## Targeting a specified volume per atom in Ru2SiGe (P4/mmm) through control of biaxial strain in the (110) plane

Calculations with PBEsol, performed in VASP 6.6.1, are used to determine the biaxial strain in the (110) plane at which the volume per atom of Ru2SiGe (P4/mmm) equals 12.788 Å³ to within 0.030 Å³. Within this study, a crystal can be evaluated at -2, -1, 0, +1 and +2 % only.

The initial setting is 0 %. This gives 12.925 Å³. The result up to this point is too high. Given that stretching a crystal usually gives it more volume, the setting -1 % is examined next. It gives 12.795 Å³. With this result inside the tolerance, the search is complete after two runs.